At what biaxial strain in the plane normal to [111] does the pressure of Al (fcc) come to −0.3 GPa, within 0.1 GPa? This is settled by calculations with LDA in the unnamed code. No settings other than -2.5, -2.08, -1.25, -0.83, +0.42, +0.83, +1.25, +1.67 and +2.5 % were accessible to the calculations.

Starting at +1.67 %, the result is −1.2 GPa. The result is too low, and because stretching a crystal lowers the pressure in it, the search moves to +1.25 %, where the value is −0.9 GPa.

Drawn through the last two runs, a straight line meets the target at about +0.41 %. The next run is at +0.42 %, the nearest setting, and gives −0.3 GPa. The search thus ends after three runs, the target of −0.3 GPa being met within the tolerance.